LiF (rock salt): the pressure for a given mean nearest-neighbour distance

At which pressure does the mean nearest-neighbour distance of LiF (rock salt) reach 1.956 Å, within 0.006 Å? Calculations with PBE in Quantum ESPRESSO answer this. The available settings are limited to 0, 5, 10, 15 and 20 GPa.

The first run is at 0 GPa and gives 2.033 Å. So far the value is too high. It is known that pressure usually brings the atoms closer together. This points to 10 GPa as the next setting. The result is 1.955 Å. This lies within the tolerance. The search ends after two runs. The runs, interpolated, place exactly 1.956 Å near 9.87 GPa.